In this protocol the share of Ga replaced by Al is varied until the film height of Ga4Te2SeS (single layer), calculated with PBEsol in GPAW, matches 5.24 Å within 0.01 Å. Only the settings 0, 37.5, 50, 75 and 100 % are admissible in the runs, which means that the search proceeds over these values alone.

We begin at 0 %, where the calculation yields 5.11 Å.

With the first run placed at the outermost setting and its result below the target, every remaining candidate lies on one side. The next step is 50 %, and it gives 5.17 Å.

Moving on in the same direction, as the last step did not go far enough, we calculate at 75 % and obtain 5.18 Å.

Since the previous step was in the right direction but too short, we proceed to 100 %, where the result is 5.24 Å.

Since this falls inside the tolerance, the search ends, after four runs in total.